# The pressure at which CdPb4Te5 (C2/m) attains a given density

To determine the pressure at which CdPb4Te5 (C2/m) attains a density of 7.940 g/cm³, within 0.050 g/cm³, a series of PET-OMat-S calculations was carried out in UPET 0.3.1. Only the settings 0, 1.5, 3, 4.5 and 6 GPa can be examined, as the runs are restricted to these values.

Starting at 0 GPa, the calculation gives 7.696 g/cm³.

It is known that pressure raises the density. As the result so far was too low, the search continued with 1.5 GPa, yielding 7.974 g/cm³.

That result falls within the tolerance, which brought the search to an end.

An interpolation between the calculated points places an exact value of 7.940 g/cm³ near 1.32 GPa.